Our question is simple to state: what strain along [001] under uniaxial stress brings the transverse strain of Si8GeC7 (Pm) to 0.363 %, to within 0.040 %? Calculations with PBE in GPAW 26.7.0 will tell us. Runs are available at -2.4, -1.2, +1.2 and +2.4 % and at no other settings.

A first calculation at -1.2 % yields 0.218 %. A value that is too low can be corrected with some basic physics: a crystal that is stretched in one direction usually shrinks across it. So we move to -2.4 %. This gives 0.442 %. No setting reaches the target within the tolerance. The target of 0.363 % lies between the results for the neighbouring settings -2.4 % and -1.2 %, but neither result is close enough. The closest is -2.4 %, with 0.442 %. A straight line between the two results reaches the target at about -2.0 %.